**Exercise: screening crystals that contain germanium by elastic constant C12**

Which of 12 crystals that contain germanium has an elastic constant C12 of 35 GPa, within 5 GPa? The elastic constant C12 is calculated with PET-OMat-S in UPET, one candidate at a time.

The table below lists the volume per atom for each candidate, taken from earlier calculations.

```
candidate            volume per atom (Å³)
Ge7Pb (P3m1)                        26.23
Si2Ge2Sn (R3m)                      24.72
Hf2NiPtGe2 (P-4m2)                  18.19
Si4Ge5Sn (I-4)                      23.25
Ga3Ge2 (P4/mbm)                     20.10
Ge7Sn3 (R3m)                        27.70
NiIrRuGe (P4mm)                     13.40
NiPdGe4 (R-3m)                      17.17
MnNiGeSn (F-43m)                    16.53
Ta6GeSn (Pm-3)                      18.16
Zr3Co3SiGe2 (P-62m)                 15.30
NbGe3 (Pm-3n)                       17.22
```

Among crystals that contain germanium, a larger volume per atom mostly goes with a lower elastic constant C12, according to earlier results. This helps us choose the next candidate. Starting with Ge7Sn3, we find an elastic constant C12 of 27 GPa. The result is below the target. The next candidate should have a smaller volume per atom, so we take Ge7Pb (26.23 Å³) and obtain 28 GPa. Drawing a straight line through the last two points, we expect the target near a volume per atom of 15.94 Å³. The closest remaining candidate is MnNiGeSn, at 16.53 Å³, which yields 94 GPa. The linear estimate from the last two results is a volume per atom of about 25.20 Å³. We take Si2Ge2Sn, whose volume per atom of 24.72 Å³ is nearest, and obtain 32 GPa. This crystal meets the requirement, and we stop here after four runs.